### Search among crystals that contain tellurium for a given density

Among 11 crystals that contain tellurium, one with a density of 5.806 g/cm³, within 0.100 g/cm³, is sought. Each candidate gets its own WC calculation in GPAW. The table gives the mean atomic mass of each candidate, known in advance.

```
candidate   structure  mean atomic mass (u)
Mg2HgTe2Se      I-4m2                  97.2
Ag4TeS5          I4/m                  71.9
CdTe         wurtzite                 120.0
ZnTe         wurtzite                  96.5
AlGaTeSeS          Cc                  67.1
PbTe             Cmcm                 167.4
Rb2TeBr6        Fm-3m                  86.4
SrTe        rock salt                 107.6
HgTe         wurtzite                 164.1
SnTe        rock salt                 123.2
AlGaTeS2           Cc                  57.7
```

In crystals that contain tellurium, mean atomic mass is a useful guide, since earlier results mostly pair a higher mean atomic mass with a higher density.

The first candidate is SrTe. Its density comes out as 4.952 g/cm³. That is below the target, so the next candidate should have a higher mean atomic mass: SnTe, whose mean atomic mass is 123.2 u. It gives 6.606 g/cm³. The last two results give a linear estimate of about 115.7 u for the mean atomic mass. Among the remaining crystals CdTe is closest, at 120.0 u. It gives 5.871 g/cm³. The search ends here, with this crystal as the answer.